# A screen of crystals of space group P4/mmm by longitudinal speed of sound

This page records a search among 11 crystals of space group P4/mmm for a longitudinal speed of sound of 5.7 km/s (tolerance 0.1 km/s). Each candidate was calculated individually with PET-OMAD-S as implemented in UPET.

The following table gives the previously known mean atomic mass for every candidate.

```json
[
  {"candidate": "YSc2AlN4", "mean atomic mass (u)": 32.7},
  {"candidate": "CuIr", "mean atomic mass (u)": 127.9},
  {"candidate": "Sn2AsP", "mean atomic mass (u)": 85.8},
  {"candidate": "WMo", "mean atomic mass (u)": 139.9},
  {"candidate": "Al2RhIr", "mean atomic mass (u)": 87.3},
  {"candidate": "Ta3NbC4", "mean atomic mass (u)": 85.5},
  {"candidate": "SrCa2BiN", "mean atomic mass (u)": 78.2},
  {"candidate": "ScZrRu2", "mean atomic mass (u)": 84.6},
  {"candidate": "TiAl2Ag", "mean atomic mass (u)": 52.4},
  {"candidate": "Co2RuSi3", "mean atomic mass (u)": 50.5},
  {"candidate": "CsPbI2Cl", "mean atomic mass (u)": 125.9}
]
```

Among crystals of space group P4/mmm, a higher mean atomic mass has in earlier results mostly gone together with a lower longitudinal speed of sound, and the search makes use of this.

1. The search begins with Sn2AsP, which gives 4.4 km/s.
2. The value lies below the target. TiAl2Ag, whose mean atomic mass is lower at 52.4 u, is therefore calculated next and gives 5.6 km/s.

This is the crystal that was looked for, and the search concludes after two runs.